**Screening crystals of three elements by minimum direct gap**

Using SIESTA with PBE, candidates from 11 crystals of three elements are calculated one by one until the minimum direct gap matches 4.70 eV within 0.20 eV. For each candidate, the mean nearest-neighbour distance was obtained in earlier calculations. The values are collected here.

```
candidate  structure  mean nearest-neighbour distance (Å)
Sc2CdO4       spinel                                2.147
RbYF4           R-3m                                2.345
HfTiO4         F-43m                                1.840
Hf4SeS7          R3m                                2.565
Cd5SeS4          R3m                                2.587
ZrSiO4        Pmc2_1                                1.770
Al4Sb3As          Cm                                2.605
K2MgO2          Immm                                2.305
NaPN2          I-42d                                1.855
Si5GeSn2          Pm                                2.436
ScGa2N3           Cm                                1.998
```

Among crystals of three elements, earlier results show that a larger mean nearest-neighbour distance mostly goes with a smaller minimum direct gap. We use this to choose the next candidate. The search begins with Hf4SeS7, whose minimum direct gap is 0.46 eV. Too low. A smaller mean nearest-neighbour distance is needed, so ScGa2N3 (1.998 Å) is next, giving 2.01 eV. The result is too low, so the search moves to a smaller mean nearest-neighbour distance. For ZrSiO4, with 1.770 Å, the value is 4.74 eV. The search among the candidates therefore ends with this crystal, whose result lies within the tolerance.